The aim was to identify the thickness of a film with (10-10) faces at which CdTe (wurtzite) has an ionisation energy of 5.72 eV, within 0.01 eV. To this end, HSE06@PBE calculations were carried out with GPAW. All calculations were performed on geometries previously relaxed with PBE. No runs are possible at settings other than 4, 8.1, 12.1 and 16.2 Å.

The first calculation, performed at 8.1 Å, yielded 5.77 eV.
The value was too high. To establish the direction of the change, a further run was carried out at 12.1 Å, which gave 5.74 eV.
Since the previous change was insufficient though correct in direction, the next run was made further on, at 16.2 Å, yielding 5.72 eV.
This result agrees with the target within the tolerance, so that no further runs were required.